Search over 13 crystals that contain cadmium for a band gap of 3.727 eV within 0.100 eV. Method: HSEsol in the unnamed plane-wave code, one candidate per run. Each structure was first relaxed with PBE. Known mean atomic mass of each candidate:

| candidate | structure | mean atomic mass (u) |
|---|---|---|
| Cd2BiBr | P-6m2 | 128 |
| CsLiCdF4 | P4/mmm | 47 |
| La4CdS6O | P6_3mc | 73 |
| RbKCd2O3 | R-3m | 57 |
| CdO | wurtzite | 64 |
| Zn2Cd3S5 | Cm | 63 |
| Mg3Cd3Se5S | P3m1 | 70 |
| Be3CdO4 | Amm2 | 25 |
| CdHgTeSe | P3m1 | 130 |
| AlCd2O4 | spinel | 45 |
| Cd3Hg3Se5S | P3m1 | 114 |
| NaCdAsO4 | Pnma | 39 |
| In4CdAs4O | R3m | 89 |

For crystals that contain cadmium, earlier results link a higher mean atomic mass mostly to a smaller band gap. The next candidate is picked accordingly.

The first candidate is Mg3Cd3Se5S, with a band gap of 1.925 eV. Too low. Next is NaCdAsO4, whose mean atomic mass is lower (39 u). Result: 3.722 eV. This is the crystal sought. The search took two runs.